Target: an elastic constant C11 of 114.5 GPa, within 20.0 GPa. Candidates: 8 crystals of space group Pm-3m that contain nitrogen. Method: PBE in GPAW, one candidate per run. Each candidate has a volume per atom from earlier calculations. These are listed below.

```
candidate  volume per atom (Å³)
ScSn3N4                    13.8
Ca3SbN                     23.1
Sc3InN                     17.8
Ta4C3N                     11.1
Ti4C3N                     10.0
Y4PN3                      16.9
Hf4C3N                     12.4
Ca3AsN                     21.7
```

The search is guided by earlier results for crystals of space group Pm-3m that contain nitrogen, in which a larger volume per atom mostly came with a lower elastic constant C11. For Ta4C3N, the first candidate, the elastic constant C11 is 757.0 GPa. Since the value is above the target, the search moves to a larger volume per atom. Ca3SbN, at 23.1 Å³, yields 122.1 GPa. This crystal is the one sought, and the search stops after two runs.